### Finding the pressure that gives YNbO4 (Cmmm) a chosen density

Here we search for one setting. What pressure brings the density of YNbO4 (Cmmm) to 5.06 g/cm³? We accept any result within 0.02 g/cm³. The runs use VASP with PBE. Keep in mind that we cannot pick any setting we like. Runs exist for 0, 3, 6 and 12 GPa and nothing else.

Run one, at 6 GPa, gives 5.23 g/cm³. Physics tells us that pressure raises the density. The value is too high, so we step to 0 GPa. The result is 5.05 g/cm³. This is within the tolerance, and the search ends. In total we made two runs.